**A search of crystals of space group Pm for a chosen formation energy**

Calculations with vdW-DF-cx in SIESTA 5.4.2 are used, one candidate at a time, to find which of 14 crystals of space group Pm reaches a formation energy of −1.1834 eV/atom, allowing 0.0800 eV/atom.

Earlier calculations have already provided the mean nearest-neighbour distance of every candidate, summarised in the table that follows.

```
candidate    mean nearest-neighbour distance (Å)
NbAlBr2N2                                  2.199
Zr2HfTi3H6                                 1.906
W3MoTe8                                    2.768
Cs4ZnHgCl8                                 2.699
Sn4Te5S3                                   2.805
ReMoS4                                     2.396
TiNi3Si3Ge                                 2.372
CoPt3Si2Ge2                                2.405
TiIr3Si3Ge                                 2.437
TiPd3Si3Ge                                 2.508
TiPt3Si3Ge                                 2.469
InAg9AuSb                                  2.894
InAg9AuSn                                  2.902
Mg3Zn2CdO6                                 2.001
```

Among crystals of space group Pm, a larger mean nearest-neighbour distance has generally gone together with a higher formation energy in earlier results, which helps to decide which candidate to try.

The calculation for CoPt3Si2Ge2, the first candidate, yields a formation energy of −0.5108 eV/atom.

To bring the result down, a crystal with a smaller mean nearest-neighbour distance is needed, and NbAlBr2N2, with a mean nearest-neighbour distance of 2.199 Å, gives −1.1741 eV/atom.

This result lies within the tolerance, and the crystal is the one sought.